**Screening crystals of space group P3m1 for a target basal-plane lattice thermal conductivity at 300 K**

For 10 crystals of space group P3m1, the basal-plane lattice thermal conductivity at 300 K is calculated with r2SCAN in VASP, candidate by candidate, until one reaches 58.6 W/(m K) within 2.0 W/(m K). For each candidate, the Debye temperature is already known from earlier calculations:

```
candidate   elastic Debye temperature (K)
Si5Sn                                 493
AlGa2SbAs2                            329
Si5Ge                                 583
AlIn2Sb3                              228
GaB2SbAs2                             461
HgCdTe2                               145
In2AsP                                272
Mg2SeS                                307
Al2GaSbAs2                            340
AlIn2As3                              286
```

Among crystals of space group P3m1, a higher Debye temperature mostly goes with a higher basal-plane lattice thermal conductivity at 300 K, according to earlier results. This guides the choice of candidates.

The first run, for In2AsP, yields a basal-plane lattice thermal conductivity at 300 K of 39.0 W/(m K).

To raise the result, the search moves to a higher Debye temperature, choosing Al2GaSbAs2 (340 K). Its result is 32.4 W/(m K).

Against expectation, Al2GaSbAs2 moves the result away from the target. Since Debye temperature does not account for everything, the search proceeds. To raise the result, the search moves to a higher Debye temperature, choosing Si5Sn (493 K). Its result is 59.0 W/(m K).

The result is close enough to the target, and the search stops at this crystal.